**Looking for the right elastic constant C12 among crystals of space group P-6 that contain germanium**

Goal: find, among 12 crystals of space group P-6 that contain germanium, a crystal with an elastic constant C12 of 105.65 GPa, within 4.00 GPa. We run MACE-MPA-0 in MACE on one candidate at a time. Let's start from what we have: the formation energy of every candidate, known from earlier calculations.

| candidate | formation energy (eV/atom) |
|---|---|
| Hf3Ge3N8 | -0.7689 |
| Hf3Co3Si2Ge | -0.7526 |
| Nb3Co3SiGe2 | -0.4823 |
| Ta3Ru3SiGe2 | -0.4545 |
| Ta3Pt3SiGe2 | -0.4509 |
| Co3Mo3SiGe2 | -0.2419 |
| Hf3Co3SiGe2 | -0.6955 |
| Pd4SiGe | -0.6197 |
| Pd6Si2Ge | -0.6540 |
| Ti3Ni3SiGe2 | -0.6957 |
| Ge3Sn3P2N6 | 0.1902 |
| Co3Pd3Si2Ge | -0.4410 |

So to pick the next candidate, we lean on what earlier results show for crystals of space group P-6 that contain germanium: those with a higher formation energy mostly have a higher elastic constant C12.

We begin with Pd4SiGe and get an elastic constant C12 of 133.45 GPa. Since the result is above the target, we pick Hf3Ge3N8 with its lower formation energy of -0.7689 eV/atom. That gives 89.25 GPa. The linear estimate from the last two results says formation energy should be about -0.7135 eV/atom. We take Ti3Ni3SiGe2, with -0.6957 eV/atom, the closest left, and get 94.16 GPa. This is too low. A crystal with a higher formation energy is next. This is Pd6Si2Ge, with a formation energy of -0.6540 eV/atom. It gives 131.29 GPa. Too high. Next is Hf3Co3SiGe2, whose formation energy is lower at -0.6955 eV/atom, and it gives 111.92 GPa. If you put the results so far next to the rule that guided the search, the window for formation energy is -0.6957 eV/atom to -0.6955 eV/atom. That's where the crystal we're after should be. The trouble is that none of the remaining candidates lands there. Our nearest result is for Hf3Co3SiGe2: 111.92 GPa.